For In4SbAsP2 (Pmm2), the question is which share of In replaced by Al yields a shear modulus of 31.07 GPa within 0.50 GPa. Calculations with PBEsol, carried out in the unnamed plane-wave code, provide the answer. It should be kept in mind that the calculations were restricted to 25, 50, 75 and 100 %.

A first calculation at 50 % gives a value of 32.16 GPa.

The value lies above the target. Since one run alone cannot show the direction, we try 75 % next and obtain 35.50 GPa.

The last step went the wrong way, so the next run is on the other side, at 25 %. It gives 29.56 GPa.

Between the adjacent settings 25 % and 50 %, the results enclose the target of 31.07 GPa, but each lies outside the tolerance, so no setting qualifies. The closest result, 32.16 GPa, comes from 50 %. A linear estimate puts the crossing at about 40 %.

The following table summarizes each of the runs described above, in order of execution.

| share replaced (%) | shear modulus (GPa) |
|---|---|
| 50 | 32.16 |
| 75 | 35.50 |
| 25 | 29.56 |